The question here is at which biaxial strain in the (001) plane the volume per atom of TiSnPb2O6 (Fm-3m) reaches 13.43 Å³, within 0.02 Å³, and we answer it with SevenNet-l3i5 calculations in SevenNet. We're limited here, because the only settings available for a run are 0, +0.75, +1.5 and +2.25 %.

Beginning at +1.5 %, the result is 13.54 Å³. What we have so far is too high. Physics helps here: stretching a crystal usually gives it more volume. Following that, the next setting is 0 %, and it gives 13.31 Å³. A straight line through the last two runs reaches the target at about +0.78 %. The nearest setting we can use is +0.75 %, and it gives 13.42 Å³. That is close enough, and with three runs made the search is finished.